Suppose we need the maximum atomic spin moment of TaCo2 (cubic Laves) to be 0.234 μB, within 0.006 μB. We find the biaxial strain in the (111) plane that achieves this by calculating with LDA in the unnamed plane-wave code at one setting after another. Before these calculations, the structures had been relaxed with another method, PBEsol. The available settings are -1, -0.5, 0, +0.5 and +1 %. Any answer therefore has to be one of these values.

We begin at +1 % and obtain 0.282 μB. With the starting setting at one extreme and its result too high, the remaining options all lay in one direction. Following that direction, 0 % was run next and gave 0.222 μB. The results at 0 % and +1 % bracket the target. A run at +0.5 %, between the two, gives 0.250 μB. The target of 0.234 μB falls between the results of the neighbouring settings 0 % and +0.5 %. Because neither result is within the tolerance and there is nothing in between to try, the search ends here. The closest result, 0.222 μB, comes from 0 %. A straight-line estimate between the two gives about +0.21 %.